Calculations with r2SCAN in the unnamed plane-wave code determine the pressure that brings the minimum direct gap of ZnSnO3 (R32) to 2.152 eV within 0.009 eV. Calculations can be run at 0, 2.5, 5 and 7.5 GPa and at no other settings.

Starting at 0 GPa, the result is 1.973 eV. 2.5 GPa is tried next, as the first run, made at the outermost setting, came out too low and left settings on one side only. Result: 2.035 eV. A straight line through the last two runs reaches the target at about 7.2 GPa. The nearest available setting, 7.5 GPa, gives 2.149 eV. The search is complete after three runs, as this result lies within tolerance.

Runs in chronological order:

```
pressure (GPa)  minimum direct gap (eV)
0                                 1.973
2.5                               2.035
7.5                               2.149
```